## Share of Ge replaced by Si as a control parameter for the volume per atom of Ge3N4 (Fd-3m)

The aim was to identify the share of Ge replaced by Si at which Ge3N4 (Fd-3m) has a volume per atom of 8.4 Å³, within 0.1 Å³. To this end, SevenNet-0 calculations were carried out with SevenNet 0.13.0. Runs can be performed only at the settings 0, 16.7, 50, 83.3 and 100 %, and no intermediate values are accessible.

A value of 10.3 Å³ resulted from the initial run at 0 %. The first run sat at the edge of the available settings and exceeded the target. The search therefore moved inward to 16.7 %, where the result was 10.0 Å³. Since the previous change was insufficient though correct in direction, the next run was made further on, at 50 %, yielding 9.3 Å³. A straight line through the last two runs reaches the target at about 93 %. The nearest available setting, 100 %, gave 8.4 Å³. Agreement within the tolerance was thereby reached after four runs, and the search was ended.